# Finding the biaxial strain in the (001) plane that gives GaIn2As2P (Cm) a set maximum zone-centre phonon frequency without LO shift

We sought the biaxial strain in the (001) plane at which the maximum zone-centre phonon frequency without LO shift of GaIn2As2P (Cm) reached 354.4 cm⁻¹ to within 1.0 cm⁻¹, using PBEsol calculations in the unnamed code. Runs were possible only at -2, -1, 0, +1 and +2 %.

At 0 %, the first result was 340.5 cm⁻¹.

The value was below the target, and the direction was not yet known, so we tried +1 % next. This gave 332.9 cm⁻¹.

A straight line through the last two runs reached the target at about -1.8 %. The nearest available setting was -2 %, which gave 354.8 cm⁻¹.

It was within the tolerance, so the search stopped there.